This section determines the biaxial strain in the (001) plane at which the Fermi velocity of MnCoNi2 (Pmmm) reaches 2.13 ×10⁵ m/s, within 0.01 ×10⁵ m/s, using PBEsol calculations in VASP 6.6.1. Runs can be carried out at -2.4, -1.6, -0.8 and 0 %, and at no other setting.

The opening run is made at -1.6 % and gives 1.98 ×10⁵ m/s. As the value falls short of the target and the direction of change is not yet known, a further run at -0.8 % is made. It yields 2.05 ×10⁵ m/s.

A straight line through the last two runs reaches the target at about +0.11 %. The nearest available setting is 0 %, which gives 2.13 ×10⁵ m/s. This value lies within the tolerance of the target, so the search stops here.